For SnSeS (P-3m1), we search for the biaxial strain in the (0001) plane that brings the minimum direct gap to 0.599 eV, accepting any result within 0.020 eV. All runs use LDA in GPAW 26.7.0. The crystal structures used here had been relaxed beforehand with PBE+D3(BJ). Runs are available at 0, +0.5, +1 and +1.5 % and at no other settings.

The first run, at 0 %, gives 0.952 eV.

With the first run at a limit of the range and its value too high, the remaining choices all lie on one side. The run at +0.5 % yields 0.848 eV.

Fitting a straight line through the last two runs, we expect the target near +1.70 %. The closest setting available is +1.5 %, and there the result is 0.603 eV.

That is within the tolerance, and the search stops here, after three runs in total.